From a pool of 14 crystals of space group R32 that contain oxygen, one candidate at a time is calculated with PBE in VASP 6.6.1, with the goal of finding a density of 6.75 g/cm³ to within 0.20 g/cm³.

Each candidate is listed below together with its mean atomic mass, which is known beforehand.

```
candidate	mean atomic mass (u)
BaGeO3	51.59
YAl2InO6	35.37
MgSnO3	38.20
YScO3	36.37
ScGa3B4O12	24.47
TiCrO3	29.57
LaGa3B4O12	29.17
SrLa2SnO6	58.01
YGa3B4O12	26.67
BaHfAl2O6	46.58
NaNO3	17.00
LaFe2SbO6	46.84
LiCuOs2O6	54.69
Au3Pb2Sb3O8	93.66
```

Earlier results for crystals of space group R32 that contain oxygen indicate that those with a higher mean atomic mass mostly also have a higher density, and this trend guides the choice of candidates.

1. The search starts with YAl2InO6, yielding 5.68 g/cm³.
2. Since the result lies below the target, the next candidate should have a higher mean atomic mass. The choice is BaHfAl2O6 (46.58 u), giving 6.93 g/cm³.

Agreement with 6.75 g/cm³ is achieved within the tolerance, identifying this crystal as the one sought.